Calculations with PET-OMat-S in UPET locate the biaxial strain in the (001) plane at which the volume per atom of AlGa2As2P (Imm2) comes to 22.570 Å³, accepting a deviation of 0.020 Å³. We compute this quantity only at -1, -0.5, 0, +0.5 and +1 %.

A first calculation at 0 % gives 22.706 Å³. Because stretching a crystal usually gives it more volume and the present value is too high, we choose -0.5 % as the next setting. It gives 22.582 Å³. With 22.582 Å³ at -0.5 %, the result matches the target of 22.570 Å³, and the search takes two runs.